This section determines the biaxial strain in the (001) plane for which the density of HfSnO4 (Cmmm) is 7.801 g/cm³ within 0.020 g/cm³. All runs use PBEsol in VASP. Runs are available at 0, +1, +2 and +3 % and at no intermediate or further settings.

Starting at +2 %, the calculated value is 7.902 g/cm³. The result so far is too high. Since stretching a crystal usually lowers its density, the next run used +3 %, which gave 7.790 g/cm³. This meets the target within the tolerance. The search stops here, with two runs made in total.